The search concerns CdS (zinc blende) and asks which share of S replaced by Te brings its density to 5.024 g/cm³, within 0.050 g/cm³. The answer is obtained from PET-OMAD-S+D3(BJ) calculations in UPET 0.3.1. Calculations are available only at 0, 25, 50, 75 and 100 %.

A first calculation at 100 % yields 6.046 g/cm³. A value that is too high at the very edge of the range leaves only one direction open. Accordingly, 75 % is tried next, with a result of 5.875 g/cm³.

The result approached the target without reaching it, so the search continues in the same direction. At 25 % the value is 5.363 g/cm³. The target has not yet been reached, although the last step went the right way. The next calculation is carried out beyond the previous setting, at 0 %, giving 4.991 g/cm³. With this result inside the tolerance, the search is complete after four runs.